The question is which pressure brings the volume per atom of HfZn2SnN4 (Pc) to 13.4 Å³ within 0.1 Å³. It is answered by runs with PBE in the unnamed plane-wave code. Results can be obtained at 0, 4, 8 and 16 GPa only.

The search begins at 8 GPa, which gives 13.1 Å³. So far the value is too low. It is known that pressure lowers the volume per atom. This points to 0 GPa as the next setting. The result is 13.8 Å³. Joined by a straight line, the last two runs reach the target at about 4.6 GPa. So the next run is at 4 GPa, the nearest setting available. It gives 13.5 Å³. This is within the tolerance of the target. The search ends with three runs in total.